# Share of Li replaced by Na needed for a given density in Li2O (antifluorite)

The question here is at which share of Li replaced by Na the density of Li2O (antifluorite) reaches 2.127 g/cm³, within 0.020 g/cm³. It is answered with MACE-MPA-0 calculations in MACE. Calculations for this entry are available only at 0, 37.5, 62.5, 75 and 100 %.

At 100 %, the starting point, the calculation yields 2.356 g/cm³.

Too high at the extreme setting, so the next run moves inward. At 75 % the result is 2.242 g/cm³.

That moved toward the target without reaching it. Going further, to 62.5 %, gives 2.192 g/cm³.

Taking a straight line through the previous two runs, the target falls at about 46 %, and the closest setting that can be used, 37.5 %, produces 2.133 g/cm³.

With this the result falls inside the tolerance, so no further runs are needed.